The task is to find which of 14 crystals of two elements has a maximum zone-centre phonon frequency without LO shift of 744.49 cm⁻¹, give or take 20.00 cm⁻¹. Each candidate is calculated in turn with LDA, using VASP 6.6.1. The mean atomic mass needs no new calculation, since it is known for every candidate. Here it is.

| candidate | mean atomic mass (u) |
|---|---|
| CaTl (CsCl type) | 122.23 |
| MgO (P6_3/mmc) | 20.15 |
| CO2 (Fd-3m) | 14.67 |
| RuW (P4/mmm) | 142.45 |
| InSe (P6_3/mmc) | 96.90 |
| Zr2Cu (I4/mmm) | 82.00 |
| NiMo3 (Pm-3n) | 86.64 |
| K2O (antifluorite) | 31.40 |
| Li3Cd (Fm-3m) | 33.31 |
| RhSn2 (fluorite) | 113.44 |
| Al2O3 (R-3c) | 20.39 |
| GeS (R3m) | 52.34 |
| Al3Rh (Cu3Au type) | 45.96 |
| IrRu (P4/mmm) | 146.64 |

The choice of candidates is guided by what earlier results show for crystals of two elements: a higher mean atomic mass usually comes with a lower maximum zone-centre phonon frequency without LO shift.

1. The first candidate is InSe, whose maximum zone-centre phonon frequency without LO shift comes out at 229.02 cm⁻¹.
2. The last result lies below the target, which calls for a lower mean atomic mass. The candidate K2O, at 31.40 u, yields 232.98 cm⁻¹.
3. This is too low, so the next candidate should have a lower mean atomic mass: CO2, with 14.67 u. It gives 1405.00 cm⁻¹.
4. A straight line through the last two results puts the target at a mean atomic mass of about 24.10 u. Of the candidates left, Al2O3 comes nearest (20.39 u), and it gives 754.47 cm⁻¹.

This result is within the tolerance, and so this crystal is the answer to the search.